## Search among films that contain nitrogen for a target ionisation energy

This section searches 8 films that contain nitrogen for an ionisation energy of 7.3 eV, within 0.1 eV. Each candidate is calculated in turn with PBEsol+D3(BJ) in VASP. The crystal structures had been relaxed with PBEsol before these calculations.

Earlier calculations give the band gap for every candidate. They are listed below.

\begin{tabular}{lrrr}
\hline
candidate & crystal structure & film & band gap (eV) \\
\hline
MgGeN2(100) & Pna2\_1 & 13.7 Å & 1.4 \\
AlBN2(11-20) & P3m1 & 5.7 Å & 2.3 \\
AlGaAsN(11-20) & P3m1 & 10.6 Å & 0.3 \\
In2AsN(11-20) & P3m1 & 7.7 Å & 0.4 \\
Si3N4(0001) & P6\_3/m & 4.4 Å & 1.2 \\
Si2GeN4(001) & P2\_1/m & 13.6 Å & 3.1 \\
ZnSiN2(11-20) & P3m1 & 9.1 Å & 1.1 \\
AlN(10-10) & wurtzite & 5.4 Å & 2.5 \\
\hline
\end{tabular}

Within films that contain nitrogen, the ionisation energy is mostly higher where the band gap is larger. This rule from earlier results directs the search.

Candidate 1 is Si3N4(0001), with an ionisation energy of 5.9 eV. The target is higher than this. A larger band gap is needed. AlN(10-10), with 2.5 eV, yields 5.8 eV. Contrary to the rule of thumb, AlN(10-10) moved the result away from the target. Other factors besides the band gap play a part. The search goes on from here. Since the last result is too low, tried Si2GeN4(001) (a larger band gap, 3.1 eV) and got 7.3 eV. The tolerance is met. The search ends after three runs.